Among 10 crystals that contain manganese, we searched for one with a maximum atomic spin moment of 0.8 μB, within 0.1 μB, calculating one candidate at a time with the unnamed plane-wave code at the PBEsol level.

For each candidate, the table below gives the density of states near the Fermi level obtained in earlier calculations.

```
candidate           DOS within 0.2 eV of the Fermi level (states/eV per atom)
Mn2Fe2Co (C2/m)                                                           1.4
Mn3AlPt4 (Im-3m)                                                          0.6
MnAg (CsCl type)                                                          0.6
Mn3Ga (Pm-3n)                                                             1.4
Mn6AlAuC2 (P4/mmm)                                                        0.7
VMn2Si (Heusler)                                                          0.7
HfMnCo (Imma)                                                             1.1
YMnSi (P4/nmm)                                                            0.8
Mn3In2Re3C2 (P4mm)                                                        1.0
VMnO4 (Cmmm)                                                              0.5
```

Since earlier results for crystals that contain manganese show that a higher density of states near the Fermi level mostly goes with a smaller maximum atomic spin moment, the candidates are chosen with this in mind. Calculated first, Mn6AlAuC2 has a maximum atomic spin moment of 2.6 μB. As the result is too high, HfMnCo was taken next because of its higher density of states near the Fermi level, 1.1 states/eV per atom, and it gives 0.8 μB. As this value agrees with 0.8 μB within the tolerance, this is the crystal sought, and the search ends here.